Lattice parameter c of ScGaO3 (R3c) as a function of pressure

At which pressure does the lattice parameter c of ScGaO3 (R3c) reach 13.719 Å, within 0.020 Å? CHGNet 0.3.0 calculations in the chgnet package are used to find out. Runs are available only at 0, 2.5, 5, 7.5 and 10 GPa.

A first calculation at 2.5 GPa yields 13.824 Å. The last result is too high. Given that pressure usually shortens the lattice parameters, the search continues with 7.5 GPa. The result there is 13.621 Å. A linear estimate from the last two runs puts the target near 5.1 GPa. The closest setting available is 5 GPa, and it yields 13.714 Å. This is within the tolerance, and the search ends.